Among 15 crystals of four elements, a crystal with a band gap of 0.97 eV, to within 0.10 eV, was sought. Candidates were calculated one after another with HSE06@PBE, using GPAW. The crystal structures had been relaxed beforehand with PBEsol.

Values of the mean atomic mass, already known for every candidate, are given in the table below.

```
candidate           mean atomic mass (u)
CsSr2AsCl2 (P-6m2)                 75.66
GaPb2SbO6 (P4/mmm)                 70.19
HfSi3Ge2N8 (C2)                    37.15
Ag6WGeS8 (Pm)                      72.51
Na2Sb2TeSe3 (Pm)                   81.75
ZnCd2HgTe4 (I-4)                  125.15
Al4B2As5P (Cm)                     44.59
Cs2AgAsBr6 (Fm-3m)                 92.80
Li2ZnCdP2 (R3m)                    42.27
Cs2SnI4Br2 (Imm2)                 116.88
Sr2Ga2HgO6 (R-3m)                  55.57
HfZn2SnO6 (R3)                     52.40
LaAl2BiO6 (R32)                    49.78
LuGa2InO6 (R3)                     52.52
Na5YSe2S2 (P2_1)                   42.59
```

In earlier results for crystals of four elements, crystals whose mean atomic mass was higher mostly had a smaller band gap. Candidates were chosen with this in mind.

The first candidate was LaAl2BiO6, whose band gap came out as 3.92 eV.

Being too high, the result led to the choice of Cs2SnI4Br2, a crystal with a higher mean atomic mass of 116.88 u, which yielded 1.00 eV.

The crystal was therefore the one sought, and the search concluded.